Question: at which pressure does the lattice parameter b of Ge2Sn2Se3S (Pm) reach 3.921 Å, within 0.003 Å? Calculations with rev-vdW-DF2 in Quantum ESPRESSO answer it. Runs are available only at 0, 1, 2, 3 and 4 GPa.

At 0 GPa, the first run gives 3.980 Å.

The value so far is too high. Since pressure usually shortens the lattice parameters, the next setting is 1 GPa. It gives 3.965 Å.

A straight line through the two latest runs meets the target at about 3.9 GPa. At 4 GPa, the nearest setting, the run gives 3.920 Å.

That is close enough to 3.921 Å. Search done after three runs.